Finding the share of Te replaced by Se that gives PbTe (rock salt) the wanted lattice parameter a

The question here is at which share of Te replaced by Se the lattice parameter a of PbTe (rock salt) reaches 6.108 Å, within 0.020 Å. Calculations with PBEsol in VASP are used to answer it. The available settings are limited to 0, 25, 50, 75 and 100 %, and no runs are possible between or beyond them.

At 75 %, the first calculation gives 6.200 Å. The value is above the target. With only one run it is not yet clear which direction lowers it, so the next run is at 100 %, which gives 6.106 Å. This is within the tolerance, so the search ends here after two runs. An interpolation between the runs gives about 99.5 % as the setting for exactly 6.108 Å.